### Matching a wanted substitution energy across oxygen-doped crystals

This workflow searches 15 oxygen-doped crystals for one whose substitution energy equals -2.41 eV to within 0.20 eV, calculating candidates one after another with PBE in VASP. As a starting point, the workflow draws on earlier calculations of the distance to the site's neighbours, listed here for every candidate.

| candidate | crystal structure | defect | mean distance to neighbours (Å) |
|---|---|---|---|
| Al3B2As3P2 | R3m | O-doped, cell of 30 atoms | 1.6383 |
| Sc2H3F3 | R32 | O-doped, cell of 32 atoms | 1.8735 |
| ZrN | NiAs type | O-doped, cell of 36 atoms | 2.3361 |
| GaInP2 | R-3m | O-doped, cell of 28 atoms | 2.6744 |
| Hf2TiN3 | P2/m | O-doped, cell of 24 atoms | 2.3187 |
| LiC6 | P6/mmm | O-doped, cell of 28 atoms | 1.5945 |
| Ta2AlMoN2 | P4mm | O-doped, cell of 24 atoms | 2.3030 |
| GaInN2 | P3m1 | O-doped, cell of 36 atoms | 2.1558 |
| Si | diamond | O-doped, cell of 54 atoms | 2.2366 |
| HfMoCN | P3m1 | O-doped, cell of 36 atoms | 2.2880 |
| Ta2NbN3 | P-6m2 | O-doped, cell of 24 atoms | 2.2620 |
| Nb4N3 | I4/mmm | O-doped, cell of 35 atoms | 2.2689 |
| Zr3Ge3N8 | R3 | O-doped, cell of 28 atoms | 2.0849 |
| Hf3TiN4 | Pm-3m | O-doped, cell of 32 atoms | 2.3600 |
| GaAlN2 | Cm | O-doped, cell of 36 atoms | 2.0147 |

Since, among oxygen-doped crystals, the substitution energy has mostly been lower where the distance to the site's neighbours is larger, the workflow takes this into account when choosing the next candidate.

The first candidate is O-doped Si, whose substitution energy comes out as -0.20 eV. This is too high, so the next candidate should have a larger distance to the site's neighbours. The choice is O-doped GaInP2, whose distance to the site's neighbours is 2.6744 Å, and it gives -2.53 eV. With this value the crystal meets the requirement, and no further candidates need to be calculated.